Target: an electron affinity of 5.80 eV, within 0.06 eV. Candidates: 12 sheets that contain selenium. Method: LDA in PySCF, one calculation per candidate. The structures used here had been relaxed beforehand with a different method, PBE+D3(BJ).

For every candidate, earlier calculations provide the band gap, listed below.

```
candidate                       form  band gap (eV)
BiSb3Te4Se2                 2 layers           0.41
Mo2SeS3                 single layer           1.73
ZrHfSe4                 single layer           0.33
As2Se3                      2 layers           0.67
ZrSeS            parallel, S over Zr           0.36
Bi4Te4SeS               single layer           0.90
Bi2Te2Se     turned 180°, Te over Te           0.67
BiSb3Te2Se4             single layer           0.80
Cu2WSe2S2               single layer           1.62
GeSn2Se6                    3 layers           0.26
Bi2Sb2Te5Se                 3 layers           0.30
PtSnSe4                     2 layers           0.57
```

In earlier results for sheets that contain selenium, a smaller electron affinity mostly came with a larger band gap, so the band gap serves as a guide. The search opens with Bi2Sb2Te5Se, and the result is 4.80 eV. Since the value falls short, we turn to GeSn2Se6, with a smaller band gap of 0.26 eV. The result is 5.81 eV. This crystal fits the target, and the search ends here.